Among 16 point defects in crystals that contain zinc, one is sought with a defect formation energy of 2.4 eV, within 0.2 eV. Since each defect formation energy must be calculated with PBE in GPAW, the candidates are taken one by one. For each candidate, the maximum shift of a host atom has already been calculated. These values are collected in the following table.

| candidate | crystal structure | defect | max. shift of a host atom (Å) |
|---|---|---|---|
| Li2Zn | R3m | Li vacancy (site 2 of 2), cell of 26 atoms | 0.08 |
| ZnTe | I-4m2 | Te interstitial, +1.2% biaxial strain in the (001) plane, cell of 33 atoms | 1.39 |
| Zn5HgTeS5 | P3m1 | S vacancy (site 1 of 5), cell of 35 atoms | 0.77 |
| ZnHgS2 | P3m1 | Zn-on-Hg antisite, cell of 36 atoms | 0.22 |
| BaZnBO3F | P-6 | B vacancy, cell of 27 atoms | 1.21 |
| Zn3SeS2 | Cm | S vacancy (site 1 of 2), +1.2% biaxial strain in the (11-20) plane, cell of 23 atoms | 0.66 |
| Zn2TeSe | P3m1 | Se vacancy (site 1 of 3), cell of 35 atoms | 1.02 |
| Zn2HgS3 | P6_3mc | Zn vacancy (site 1 of 2), cell of 35 atoms | 0.12 |
| CdZnS2 | Pm | Zn-on-S antisite (site 5 of 6), cell of 24 atoms | 0.13 |
| Zn2SeS | P-4m2 | S vacancy, −1% biaxial strain in the (001) plane, cell of 31 atoms | 0.65 |
| Li2Zn2AsP | R3m | Li vacancy (10-fold site), +1.2% biaxial strain in the (0001) plane, cell of 23 atoms | 0.11 |
| K4ZnP2 | R-3m | K vacancy (10-fold site), cell of 27 atoms | 0.40 |
| ZnS | I-4m2 | Li interstitial, −1.5% biaxial strain in the (001) plane, cell of 33 atoms | 0.10 |
| Li2ZnSi3 | P3m1 | Li vacancy (10-fold site), cell of 23 atoms | 0.12 |
| ZnBe4Cu | F-43m | Cu-on-Zn antisite, cell of 48 atoms | 0.03 |
| Li4ZnCd3As4 | P-43m | As vacancy, cell of 23 atoms | 0.41 |

For point defects in crystals that contain zinc, earlier results indicate that a larger maximum shift of a host atom mostly goes with a higher defect formation energy, and the choice of candidates is guided by this. For the Li vacancy in Li2Zn2AsP, taken first, the result is 1.6 eV. The value is below the target, which points to a larger maximum shift of a host atom. Accordingly, the Zn-on-Hg antisite in ZnHgS2 (maximum shift of a host atom 0.22 Å) is calculated and gives -1.4 eV. For the Zn-on-Hg antisite in ZnHgS2, the value moved away from the target, contrary to the rule of thumb. Evidently the maximum shift of a host atom does not decide the outcome alone, and the search goes on. Since the value lies below the target, the Se vacancy in Zn2TeSe follows, with its larger maximum shift of a host atom of 1.02 Å. It yields 3.2 eV. The last two results indicate, by a linear estimate, a maximum shift of a host atom of roughly 0.88 Å. Among those left, the S vacancy in Zn5HgTeS5 with 0.77 Å is nearest, and its result is 3.6 eV. This departs from the rule of thumb: the S vacancy in Zn5HgTeS5 lies further from the target. The maximum shift of a host atom is thus not the only factor, and the search proceeds. Since the value lies above the target, the S vacancy in Zn2SeS follows, with its smaller maximum shift of a host atom of 0.65 Å. It yields 3.5 eV. The result exceeds the target. The next candidate therefore has a smaller maximum shift of a host atom: the As vacancy in Li4ZnCd3As4 (0.41 Å), which gives 2.2 eV. Since this is within the tolerance, this crystal is the one that was looked for.